Screening crystals of space group P-43m for transverse speed of sound

Which of 8 crystals of space group P-43m has a transverse speed of sound of 2.69 km/s, within 0.20 km/s? Candidates are calculated one after another with PBEsol in VASP 6.6.1.

Below, the mean nearest-neighbour distance of each candidate is given as found in earlier calculations.

| candidate | mean nearest-neighbour distance (Å) |
|---|---|
| CuAg3Br4 | 2.5113 |
| Ti4Pt4SnPb3 | 2.6830 |
| ZnCd3Se4 | 2.5251 |
| Ti4NiPt3Ge4 | 2.4810 |
| Zn4TeO3 | 2.1033 |
| GeC7 | 1.6484 |
| TiSi3C4 | 1.9136 |
| Hg4TeSe3 | 2.6897 |

Earlier results for crystals of space group P-43m show that those with a larger mean nearest-neighbour distance mostly have a lower transverse speed of sound. This guides the choice among the candidates. Ti4Pt4SnPb3 comes first. Its transverse speed of sound is 2.05 km/s. Since the result falls short of the target, ZnCd3Se4 follows, its mean nearest-neighbour distance being smaller at 2.5251 Å. The result is 1.80 km/s. ZnCd3Se4 does not follow the rule of thumb: its result lies further from the target. The mean nearest-neighbour distance is only part of the picture. With the result too low, Ti4NiPt3Ge4 is chosen for its smaller mean nearest-neighbour distance of 2.4810 Å. It returns 2.74 km/s. With this result, the crystal sought has been found, and the search stops after three runs.